# ZrHfS4 (P-3m1): choice of biaxial strain in the (0001) plane for a target maximum zone-centre phonon frequency without LO shift

SevenNet-l3i5+D3(BJ) calculations in SevenNet are used to find the biaxial strain in the (0001) plane that gives ZrHfS4 (P-3m1) a maximum zone-centre phonon frequency without LO shift of 344 cm⁻¹. A result within 2 cm⁻¹ counts as a match. The settings that can be computed are 0, +1.5, +3 and +4.5 %.

At 0 %, the first result is 369 cm⁻¹. The search began at the end of the range. That first value was too high. So the remaining settings all lie on one side. Next comes +1.5 %, which gives 357 cm⁻¹. A straight line through the last two runs reaches the target at about +3.1 %. The nearest available setting is +3 %. It gives 345 cm⁻¹. That is within the allowed distance from 344 cm⁻¹. The search is complete.